We want the maximum zone-centre phonon frequency without LO shift of WS2 (single layer) to be 434.1 cm⁻¹, within 0.9 cm⁻¹. The question is which biaxial strain in its plane gives this. Calculations with PET-OMAD-S in UPET answer it. The runs can be done at -1.5, 0, +1.5 and +3 %. No other settings are possible.

First, a run at 0 %. This gives 429.3 cm⁻¹. The value falls short of the target. A second point is needed to see the trend. At +3 % we get 416.0 cm⁻¹. By a linear estimate, the target is reached at about -1.1 %. We take -1.5 %, the nearest setting. The run gives 434.0 cm⁻¹. This meets the target of 434.1 cm⁻¹ within the tolerance. The search took three runs.

For reference, the runs are listed below in the order in which they were made.

```
strain (%)  max. phonon at Γ, no LO shift (cm⁻¹)
0                                          429.3
3                                          416.0
-1.5                                       434.0
```